Goal of this workflow: a density of 9.93 g/cm³ (within 0.02 g/cm³) for Au2PbSbP (Amm2), reached by adjusting the strain along [010] under uniaxial stress. Each run is a PET-OMAD-S calculation in UPET. Calculations are possible at 0, +1.2, +2.4 and +3.6 %, and at no other settings.

At 0 %, the first calculation comes out at 9.98 g/cm³. Running +2.4 % next gives 9.81 g/cm³. This setting was chosen because the value was too high and stretching a crystal usually lowers its density. A linear estimate from the last two runs suggests +0.7 %. The nearest setting on offer is +1.2 %, and it gives 9.89 g/cm³. The search ends without a match. The target 9.93 g/cm³ lies between the results for 0 % and +1.2 %, which are neighbouring settings, but neither result is within the tolerance. The closest is +1.2 %, with 9.89 g/cm³. A straight line between the two results reaches the target at about +0.7 %.